**Picking a candidate from crystals of space group Cm by mean nearest-neighbour distance**

This memo tracks a search through 13 crystals of space group Cm for a mean nearest-neighbour distance of 1.985 Å, within 0.040 Å. Each candidate is run separately with PBE in SIESTA. We already have the mean atomic mass for all candidates, as shown in the table.

<table>
<tr><th>candidate</th><th>mean atomic mass (u)</th></tr>
<tr><td>Al3GaSb3P</td><td>68.4</td></tr>
<tr><td>YAl2In2N5</td><td>44.3</td></tr>
<tr><td>Be3HgS4</td><td>44.5</td></tr>
<tr><td>In3AsP2</td><td>80.2</td></tr>
<tr><td>In6Sb3As2P</td><td>102.9</td></tr>
<tr><td>CoNiPt6Si8</td><td>94.5</td></tr>
<tr><td>Co4Ni2PtIrSi8</td><td>60.3</td></tr>
<tr><td>KLiMoO4</td><td>29.4</td></tr>
<tr><td>AlGa2P3</td><td>43.2</td></tr>
<tr><td>LuAl2GaO6</td><td>39.5</td></tr>
<tr><td>Ge6SnTe6Se</td><td>99.9</td></tr>
<tr><td>La2Al6AuPt</td><td>83.2</td></tr>
<tr><td>MgZn3CdO5</td><td>41.3</td></tr>
</table>

Among crystals of space group Cm, those with a higher mean atomic mass mostly have a larger mean nearest-neighbour distance as well, judging by earlier results. That shapes which candidate we try. Starting with CoNiPt6Si8, we get a mean nearest-neighbour distance of 2.381 Å. Too high. Next is Al3GaSb3P, whose mean atomic mass is lower at 68.4 u, and it gives 2.556 Å. Al3GaSb3P moved us further from the target, contrary to the rule of thumb. So mean atomic mass alone does not decide it, and we continue. Since the value is too high, we try KLiMoO4, which has a lower mean atomic mass of 29.4 u. Result: 1.929 Å. Linear estimate from the last two results: a mean atomic mass of about 32.9 u. Among the candidates left, LuAl2GaO6 is closest (39.5 u) and gives 1.851 Å. Against the rule of thumb, LuAl2GaO6 ends up further from the target. Mean atomic mass is only part of the picture, so the search goes on. We fell short, so the next pick has a higher mean atomic mass. That is Be3HgS4, with 44.5 u, giving 2.164 Å. A straight line through the last two results puts the target at a mean atomic mass of about 41.6 u. Of the crystals left, MgZn3CdO5 comes nearest, at 41.3 u, and it gives 2.019 Å. So this is the one, and the search ends here.